For Cu3Au (Cu3Au type), the biaxial strain in the (001) plane yielding a strain normal to the plane of -1.63 % to within 0.20 % is sought. PBEsol calculations with GPAW 26.7.0 are used for this purpose. The accessible settings were limited to -1.6, -0.8, +0.8 and +1.6 %, and no intermediate values were considered.

An initial run at -1.6 % yields 2.18 %. The value obtained so far was too high. Since a crystal that is stretched in a plane usually gets thinner across it, the search was moved to -0.8 %, where 1.13 % was obtained.

Linear estimation based on the last two runs gives a setting of about +1.30 %. The run at +1.6 %, the closest available, results in -2.33 %. The target is estimated at roughly +1.11 % by a straight line through the last two points. The calculation is performed at the nearest available setting, +0.8 %, giving -1.17 %. No setting meets the tolerance. The neighbouring settings +0.8 % and +1.6 % give results either side of the target of -1.63 %, but neither lies close enough. The nearer is +0.8 %, with -1.17 %, and a straight line between the two results reaches -1.63 % at about +1.12 %.